**Electron affinity across films that contain gallium: search for a target value**

Among 11 films that contain gallium, I searched for one whose electron affinity is 4.66 eV to within 0.04 eV. Each candidate was calculated separately with PBE in CP2K.

The table below gives the band gap of each candidate, taken from earlier calculations.

```
candidate            crystal structure                    film  band gap (eV)
AlGaIn2Sb4(010)                     Cm                   9.1 Å            0.8
AgGaS2(110)                          –   8 Å, S at the surface            1.6
GaInAsP(11-20)                     R3m                   6.2 Å            0.5
Ga5AsP4(11-20)                     R3m                   5.9 Å            0.5
Ga2AsN(11-20)                     P3m1                   5.4 Å            0.5
GaAlN2(010)                     Pmc2_1                  16.5 Å            2.2
Ga5In3As2N10(11-20)                  –  8 Å, As at the surface            1.2
Sc2GaN3(010)                      Immm                   4.5 Å            1.4
Ga2AsP(11-20)                      R3m                   4.0 Å            1.8
GaInTe2(11-20)                    R-3m                   4.3 Å            0.6
Ga5InAs6(010)                       Cm                   6.2 Å            0.4
```

I guide the choice by a trend seen in earlier results for films that contain gallium: those with a larger band gap mostly have a smaller electron affinity.

I started with Ga2AsP(11-20) and obtained 3.71 eV.

The result is below the target. Next came AlGaIn2Sb4(010), with a smaller band gap of 0.8 eV, which gave 3.88 eV.

Since the value falls short of the target, I took Ga5InAs6(010), whose band gap is smaller at 0.4 eV. The result was 4.66 eV.

This crystal is the one I was looking for.